**Identification of a crystal with a target band gap among crystals that contain gallium**

Which of 8 crystals that contain gallium has a band gap of 3.81 eV, within 0.10 eV, was determined by calculating the band gap of the candidates one by one with PBEsol in FLEUR.

The table below summarizes the mean atomic mass of the candidates, which was known prior to the search.

```
candidate  structure  mean atomic mass (u)
AlGa2SbN4      P-4m2                  43.0
Ga2O3           R-3c                  37.5
AlGa2As2P       P3m1                  57.9
GaAu4Sn           R3                 162.7
YScGaN3         P3m1                  40.9
MnGaFeAs        P2_1                  63.9
ScGaO3           R32                  32.5
GaAs       NiAs type                  72.3
```

For crystals that contain gallium, earlier results indicate that the band gap is mostly smaller when the mean atomic mass is higher. This relation was applied in selecting the candidates.

1. The calculation for Ga2O3, chosen as the first candidate, yielded 2.67 eV.
2. The result lay below the target. Accordingly, a candidate with a lower mean atomic mass was selected, namely ScGaO3 (32.5 u), which gave 3.85 eV.

This crystal is therefore the one that was sought, and the search was ended.